Among 11 crystals that contain selenium, which one reaches a band gap of 1.207 eV, to within 0.070 eV? Candidates are calculated one by one with TASK in GPAW. All structures had first been relaxed using PBEsol.

Each candidate's mean atomic mass is already available and appears in the table below.

```
candidate       structure  mean atomic mass (u)
Ge2Bi2Te3Se2           Cm                122.66
ZnPbSe2               R3m                107.63
CdHg2PbSe4           P3m1                129.58
ZrHfSe4             P-4m2                 97.60
Cd2HgTe2Se          I-4m2                126.60
BaSe2                C2/c                 98.42
Ba2SeS3                P1                 74.97
CaSe            rock salt                 59.52
Zn2Cd2TeSe3          P3m1                 90.01
ZnBeTeSe             P3m1                 70.24
Zn2Be3CdTe3Se3       P31m                 74.16
```

Among crystals that contain selenium, the mean atomic mass and the band gap have mostly moved in opposite directions in earlier results: where the mean atomic mass is higher, the band gap is usually smaller. The search uses this as a guide. Starting with BaSe2, the band gap is 1.114 eV. Since the value is too low, a lower mean atomic mass is needed. ZrHfSe4 has 97.60 u and gives 1.187 eV. With this, the crystal that meets the target of 1.207 eV is found, and the search ends.